The question addressed here is what biaxial strain in the (001) plane gives Pb3SeS2 (I4/mmm) a band gap of 0.855 eV, within 0.008 eV. It is answered by a sequence of HSE06@PBE calculations in GPAW. The calculations start from structures that had already been relaxed at the PBE level. Calculations are available only at the following settings: 0, +0.8, +1.6 and +2.4 %.

The search begins at 0 %, where the result is 0.749 eV. At the extreme setting used first, the value was too low. This leaves only the settings on one side to be tried. The run at +1.6 % gives 0.856 eV. With this result inside the tolerance, the search is complete after two runs.